# Selection of crystals of space group Ima2 with a given band gap

Using HSE06@PBE in GPAW 26.7.0, the band gap of 10 crystals of space group Ima2 is calculated one candidate at a time until one lies within 0.200 eV of 1.890 eV. Structural relaxation was done separately, with PBEsol, before these calculations. The table below gives the known mean atomic mass of every candidate.

| candidate | mean atomic mass (u) |
|---|---|
| HfSnN2 | 81.3 |
| Sn2SeS3 | 68.8 |
| Sr2In2O5 | 53.9 |
| GaTlTeSe | 120.2 |
| CO2 | 14.7 |
| GaAlN2 | 31.2 |
| Ga2AsP | 61.3 |
| ZnCd3SeS3 | 72.2 |
| GeO2 | 34.9 |
| SiO2 | 20.0 |

Earlier results for crystals of space group Ima2 show that those with a higher mean atomic mass mostly have a smaller band gap. This trend guides the choice of candidates.

1. A first calculation for Sn2SeS3 gives 1.439 eV.
2. Being below the target, this calls for a lower mean atomic mass. Ga2AsP, at 61.3 u, gives 1.884 eV.

This crystal meets the target of 1.890 eV within the tolerance, and the search stops.